Our aim is to tune the strain along [110] under uniaxial stress until the uniaxial stress of AlAs (zinc blende) equals 1.050 GPa within 0.200 GPa, with every step computed using GFN1-xTB in tblite. The calculations, however, can only be carried out at -3, -1.5, +1.5 and +3 %, and at no other settings.

The search opens with a run at -3 %, and the result is -2.583 GPa. The result up to this point is too low. It is known that more stretching needs more tensile stress, so the setting has to be shifted accordingly, and with -1.5 % the calculation gives -1.220 GPa. A straight line through the last two runs reaches the target at about +1.0 %. The nearest available setting is +1.5 %, and there the result is 1.072 GPa. With this result inside the tolerance, the search stops, having taken three runs in total.